Search over share of Te replaced by S for ZnCd2Te3 (C2). Target lattice parameter b: 5.946 Å within 0.030 Å. Each run is an LDA calculation in SIESTA. The choice is limited to 0, 16.7, 50, 83.3 and 100 %. Runs at other settings are not possible.

The first run is at 16.7 %. It gives 6.159 Å.

Above target. With one point the trend is unknown, so 50 % is tried next. Result: 5.961 Å.

The value is within the tolerance. The target was 5.946 Å. Runs made: two runs.